## Search over biaxial strain in the (001) plane for a target volume per atom of AlPO4 (I-4)

For AlPO4 (I-4), the question is which biaxial strain in the (001) plane gives a volume per atom of 15.1 Å³ within 0.1 Å³. Each run is a PBEsol calculation in the unnamed code. Calculations are available only at -2.25, -1.5, -0.75 and 0 %.

At -1.5 %, the starting point, the result is 15.3 Å³. The current result is too high, and stretching a crystal usually gives it more volume. The search therefore moves to -2.25 %. This gives 15.1 Å³. This is within the tolerance of the target, and the search ends after two runs.